Which of these 9 crystals that contain tungsten has a bulk modulus of 66.65 GPa, within 0.60 GPa? We calculate the bulk modulus for one candidate at a time, using SevenNet-l3i5+D3(BJ) in SevenNet.

Each candidate's volume per atom is known from earlier calculations, as shown in this table:

| candidate | volume per atom (Å³) |
|---|---|
| WMo3Te2SeS5 (Pm) | 19.21 |
| WS2 (R3m) | 17.32 |
| WTeSe (P-6m2) | 22.07 |
| W3MoSe2S6 (Cm) | 17.81 |
| WS2 (P6_3/mmc) | 17.52 |
| Rb3W2Cl9 (P6_3/mmc) | 26.72 |
| WMoTeSe3 (C2/m) | 20.93 |
| WMo3S8 (Pm) | 17.30 |
| W3MoTe2Se6 (Pm) | 21.20 |

We can use a trend seen in earlier results for crystals that contain tungsten. Those with a larger volume per atom mostly have a lower bulk modulus, which tells us where to look.

1. For WS2 (P6_3/mmc), the first one we try, the bulk modulus is 56.62 GPa.
2. Too low. So we look for a smaller volume per atom and choose WMo3S8, at 17.30 Å³. Its result is 66.57 GPa.

So the answer is WMo3S8, with a value of 66.57 GPa. That took two runs in all.